Target: a volume per atom of 9.14 Å³ (within 0.03 Å³) for MgZnO2 (R-3m). The biaxial strain in the (0001) plane is varied and each setting is calculated with PBEsol in the unnamed plane-wave code. Calculations are available only at -4.5, -3, -1.5 and 0 %.

Starting at 0 %, the run gives 9.53 Å³. The value so far is too high. Since stretching a crystal usually gives it more volume, the next run uses −1.5 %, which gives 9.33 Å³. A straight line through the last two runs reaches the target at about −2.9 %. The nearest available setting, −3 %, gives 9.13 Å³. This value is close enough to 9.14 Å³, so no further runs are needed. Total: three runs.